At what biaxial strain in the (0001) plane does YAlIn2N4 (P3m1) have a volume per atom of 14.924 Å³, within 0.020 Å³? This is determined by calculation, using PET-OMAD-S in UPET. Calculations can only be run at the following settings: 0, +0.75, +1.5 and +2.25 %.

Starting at 0 %, the value obtained is 14.801 Å³. The result stands too low, and stretching a crystal usually gives it more volume. On that basis +1.5 % is chosen next and gives 15.043 Å³. A straight line through the last two runs reaches the target at about +0.76 %. The nearest available setting is +0.75 %, which gives 14.927 Å³. This meets the target of 14.924 Å³ within tolerance. The search is complete after three runs.

The following table summarises every run, in the sequence in which each was made.

| strain (%) | volume per atom (Å³) |
|---|---|
| 0 | 14.801 |
| 1.5 | 15.043 |
| 0.75 | 14.927 |